To find the biaxial strain in the (001) plane that brings the mean nearest-neighbour distance of Nb2PdPtSi2 (Pmn2_1) to 2.4782 Å (within 0.0004 Å), I ran a series of PBEsol calculations with VASP 6.6.1. The settings available are 0, +1, +2 and +3 %. No other values can be run.

I started at 0 %, which gives 2.4870 Å. Too high on the first try, and that try was already at one end of the range. So the remaining candidates all lie on one side, and the next run uses +2 %, giving 2.4804 Å. Fitting a straight line to the last two runs suggests +2.7 %. The closest setting on offer is +3 %, and the result is 2.4783 Å. That meets the target within the tolerance, and the search ends here.